The aim is the biaxial strain in the (010) plane at which AlB2N3 (Cmc2_1) has a band gap of 4.39 eV, to within 0.04 eV. Calculations use PBE in VASP 6.6.1. The choice is limited to -1.6, -0.8, 0, +0.8 and +1.6 %, since calculations are possible at these settings and at no others.

A first run at -0.8 % yields 4.04 eV. Too low, but the direction is not yet clear from a single run. A second run at -1.6 % gives 3.83 eV. A straight line through the last two runs reaches the target at about +0.53 %. The nearest available setting, +0.8 %, gives 4.40 eV. That result is within the tolerance, and the search stops after three runs.